This search looked for the biaxial strain in the (0001) plane at which WMoN2 (P-3m1) had a density of 12.54 g/cm³, within 0.03 g/cm³. All runs used PBEsol in Quantum ESPRESSO 7.5. The available settings were 0, +1.2, +2.4 and +3.6 %, and no runs were made at other values.

At 0 %, the first calculation gave 12.96 g/cm³. The result was too high, and it is known that stretching a crystal usually lowers its density. The search therefore moved to +1.2 %, which gave 12.75 g/cm³.

The last two runs, joined by a straight line, pointed to about +2.4 %. The next run was therefore made at +2.4 %, the nearest available setting, and gave 12.55 g/cm³. With this result inside the tolerance, the search was complete after three runs.